The search covers 12 crystals that contain fluorine, looking for a density of 5.55 g/cm³ give or take 0.10 g/cm³. Each candidate is calculated in turn, with PET-OMAD-S in UPET 0.3.1.

Below are the candidates and their already known mean atomic mass.

```
candidate         structure  mean atomic mass (u)
SrZnAsF              P4/nmm                  61.7
Cs2InTlF6             Fm-3m                  69.9
K4I3F                 Pm-3m                  69.5
SrCaF4               P4/mmm                  33.9
SnSF2                P4/mmm                  47.2
CsCaF3     cubic perovskite                  46.0
BaClF          half-Heusler                  63.9
Ba3CdF8               Pm-3m                  56.4
K2NaScF6              Fm-3m                  26.0
LiPF6                   R-3                  19.0
SrClF                P4/nmm                  47.4
Li2ClF               P4/mmm                  17.1
```

Among crystals that contain fluorine, a higher mean atomic mass has mostly gone with a higher density in earlier results. The search uses this as a guide, within crystals that contain fluorine.

The first candidate is Li2ClF, with a density of 2.23 g/cm³.

The result falls short. Choosing a higher mean atomic mass leads to Cs2InTlF6 (69.9 u), which gives 5.55 g/cm³.

That result meets the target of 5.55 g/cm³, and the search stops after two runs.